Search over biaxial strain in the (001) plane for the volume per atom of AlGa3Sb3As (Amm2)

Search over biaxial strain in the (001) plane for AlGa3Sb3As (Amm2). Target volume per atom: 27.863 Å³ ± 0.020 Å³. Method CHGNet 0.3.0, program the chgnet package. We can compute at -1.2, 0, +1.2 and +2.4 %, and at no setting in between.

The first calculation, at 0 %, returns 28.020 Å³.

As stretching a crystal usually gives it more volume, a value that is too high calls for a step toward -1.2 %. That run gives 27.854 Å³.

That meets the target of 27.863 Å³ within tolerance. Search closed after two runs.